# Finding the share of Si replaced by Ge that gives Si5SnN8 (Pm) a target lattice parameter c

We want the lattice parameter c of Si5SnN8 (Pm) to come to 7.920 Å, give or take 0.010 Å, and we look for the share of Si replaced by Ge that does this. Each run is an LDA calculation in CP2K. Only 0, 40, 60, 80 and 100 % can be chosen as settings for a run.

At 60 %, the starting point, the result is 7.985 Å. The value is above the target, but one run does not show the direction. So we try 40 %, which gives 7.915 Å. This matches the target of 7.920 Å within the tolerance, so the search stops after two runs. If we interpolate between the runs, the value of exactly 7.920 Å falls at about 41.4 %.